Which of 9 crystals of space group Cmcm has a Debye temperature of 327 K, to within 10 K? We calculate the Debye temperature with PET-MAD-S 1.6 in UPET 0.3.1, one candidate at a time.

For reference, the table below lists the mean nearest-neighbour distance of every candidate, taken from earlier calculations.

```
candidate  mean nearest-neighbour distance (Å)
CsPbI3                                   3.370
GaSb                                     2.759
CsSrCl3                                  3.012
TaSbO5                                   1.889
YRe2GeC                                  2.206
Ti3Ru                                    2.652
BaSO4                                    1.687
CsLi2Cl3                                 2.529
WSiGe                                    2.625
```

Among crystals of space group Cmcm, a larger mean nearest-neighbour distance has mostly gone together with a lower Debye temperature in earlier results, and we use this to choose.

We calculate TaSbO5 first and obtain 495 K.

Too high. The next candidate, CsLi2Cl3, has a larger mean nearest-neighbour distance (2.529 Å) and gives 181 K.

The linear estimate from the last two results places the target near a mean nearest-neighbour distance of 2.231 Å. The closest remaining candidate is YRe2GeC, at 2.206 Å, which yields 325 K.

This is the crystal we were looking for, and the search ends here.